For GaAgO2 (P3m1), the thickness of a film with (11-20) faces is sought at which the band gap equals 1.150 eV within a tolerance of 0.040 eV. The calculations are done with PBEsol in Quantum ESPRESSO. Calculations can be carried out only at the following settings: 4.7, 6.3, 7.8 and 9.4 Å.

A first run is made at 9.4 Å. It gives 0.291 eV. The first run, at the extreme setting, gave a value that was too low, which leaves only one direction open. The run at 6.3 Å comes next and yields 0.839 eV. The result moved toward the target without reaching it, so 4.7 Å, further on, is tried next. The result is 1.135 eV. The target is thus met within the tolerance, and the search concludes after three runs.